Here it is shown how the biaxial strain in the (0001) plane can be found at which the mean nearest-neighbour distance of AlCu6Ir (R-3m) equals 2.468 Å to within 0.003 Å. Each run is a calculation with r2SCAN in VASP. It should be kept in mind that runs are possible at -3, -2, -1 and 0 % and at no other settings.

At 0 %, the first run gives 2.484 Å.

The result obtained so far is too high. This can be corrected by using the fact that stretching a crystal usually moves its atoms apart. On that basis -1 % is chosen, giving 2.470 Å. The difference from the target, 2.468 Å, is now within the tolerance, so the search can be ended.